Which strain along [010] under uniaxial stress brings PdPtSi2 (Pmc2_1) to the wanted volume per atom?

This report tracks a search: we vary the strain along [010] under uniaxial stress for PdPtSi2 (Pmc2_1) until its volume per atom reaches 15.19 Å³ within 0.01 Å³, calculating with PBE in VASP. We restrict the search to -0.75, 0, +0.75 and +1.5 %, since the setup allows runs at these settings only.

Our first run uses 0 % and returns 15.22 Å³.

The current value is too high, and stretching a crystal usually gives it more volume. The next run therefore uses -0.75 % and returns 15.19 Å³. This falls within the tolerance, which completes the search in two runs.